The question was which of 14 crystals that contain silver came to a formation energy of -1.87 eV/atom, within 0.04 eV/atom. Candidates were calculated one after the other with LDA in ABINIT 10.8.3.

The table gives the known mean atomic mass of every candidate.

| candidate | mean atomic mass (u) |
|---|---|
| AlAgC2O6 (R-3) | 25.5 |
| LiAgO (half-Heusler) | 43.6 |
| Al4Ag (I4/mmm) | 43.2 |
| Al2CuAg (R3m) | 56.3 |
| MgAgBi (half-Heusler) | 113.7 |
| Cu5AgSn2 (Pm) | 82.9 |
| CdAgSb (half-Heusler) | 114.0 |
| AgIr3 (P4/mmm) | 171.1 |
| Al2NiAg (Heusler) | 55.1 |
| MgAgAs (half-Heusler) | 69.0 |
| Li2AgGe (F-43m) | 48.6 |
| Mg4TlAg3 (Im-3m) | 78.2 |
| LiAgO (P6_3/mmc) | 43.6 |
| AgMo3 (P4/mmm) | 98.9 |

Guide for the choice: in earlier results for crystals that contain silver, those with a higher mean atomic mass mostly also had a higher formation energy. Run 1 was on Al2CuAg. The formation energy came to -0.04 eV/atom. Since the value was too high, the next candidate needed a lower mean atomic mass. AlAgC2O6, at 25.5 u, was run and gave -1.86 eV/atom. Its result lay within the tolerance, so this was the crystal looked for. The search ended after two runs.